### Matching a required volume per atom within a set of crystals of space group R-3m

The task is to pick out, from 14 crystals of space group R-3m, a crystal whose volume per atom is 14.018 Å³ within 0.800 Å³. Candidates are run one after another with PBEsol in the unnamed code. The table gives the mean atomic mass of every candidate, already known before the search.

```
candidate  mean atomic mass (u)
Ta5Nb3C8                     80
AgSn2                       115
Bi4Se3                      153
Y2CO                         51
Ti4C3N                       30
Hf3Al4C6                     55
Ca3La3Cd2                    95
Na4HgSb2                     77
Sc2GeS                       49
YHfC2                        73
CoIr3W2                     167
AlCo                         43
Na4PdPt                      66
ZrTiC2                       41
```

Past results for crystals of space group R-3m: where the mean atomic mass is higher, the volume per atom is mostly larger too. Choosing candidates on that basis.

The first crystal calculated is Bi4Se3, giving 29.607 Å³. That is above the target. Moved to a lower mean atomic mass with YHfC2, at 73 u. Result: 13.844 Å³. Match found: this is the crystal that was looked for. Search closed.